The aim is to find the pressure at which AlGaIn2O6 (R3) has a density of 6.866 g/cm³, within 0.020 g/cm³. Method: r2SCAN in the unnamed code. Calculations can be done at 0, 2.5, 5, 7.5 and 10 GPa and at no other setting.

Starting at 0 GPa gives 6.623 g/cm³. The value so far is too low. Since pressure raises the density, the next setting is 5 GPa. It gives 6.796 g/cm³. The last two results, joined by a straight line, hit the target at about 7.0 GPa. A run at 7.5 GPa, the nearest setting, gives 6.878 g/cm³. This meets the target of 6.866 g/cm³ within the tolerance, and the search ends after three runs.